## Search over biaxial strain in the (001) plane for a prescribed density of Zr3N2O3 (Cmc2_1)

This search determines the biaxial strain in the (001) plane that brings the density of Zr3N2O3 (Cmc2_1) to 4.98 g/cm³, within 0.01 g/cm³. Calculations use PBEsol and are performed in Quantum ESPRESSO. Runs are available only at the following settings: 0, +0.75, +1.5 and +2.25 %.

Run 1, at 0 %: 5.13 g/cm³. Because stretching a crystal usually lowers its density, and the value obtained so far is too high, the search moves to +0.75 %. This run gives 5.08 g/cm³. The last two results, joined by a straight line, put the target near +2.25 %. The run is made at +2.25 %, the closest available setting, and gives 4.98 g/cm³. The search is terminated: the tolerance is satisfied after three runs.